Among 11 crystals that contain sulfur, one was sought whose band gap came to 3.970 eV, to within 0.080 eV. The candidates were calculated one by one with HSE06@PBE, using GPAW. The crystal structures had been relaxed beforehand with PBEsol.

The mean atomic mass of each candidate was already known and is listed in the following table.

```
candidate          mean atomic mass (u)
AlHS2 (Pnma)                         23
NbAgSO2 (Ima2)                       53
Hg4Pb4SeS7 (Cm)                     121
MgHg2S3 (I-4m2)                      87
OsSbS (P2_1/c)                      115
Zn2HgS3 (P3m1)                       71
BePb4SeS4 (Cm)                      105
ZnHgSeS (R3m)                        94
NaAlS2 (I4_1/amd)                    29
MgCdS2 (I-42d)                       50
Cd4Te2SeS (Amm2)                    102
```

Previous results had indicated that, among crystals that contain sulfur, a higher mean atomic mass usually meant a smaller band gap, and candidates were chosen with this in view. A first calculation, for NbAgSO2, gave a band gap of 2.376 eV. The value lay below the target. The next candidate therefore had a lower mean atomic mass: NaAlS2, with 29 u, which gave 3.084 eV. The result fell short of the target, and a candidate with a lower mean atomic mass was chosen, AlHS2 at 23 u. This gave 3.943 eV. This crystal matched the target, and the search was complete after three runs.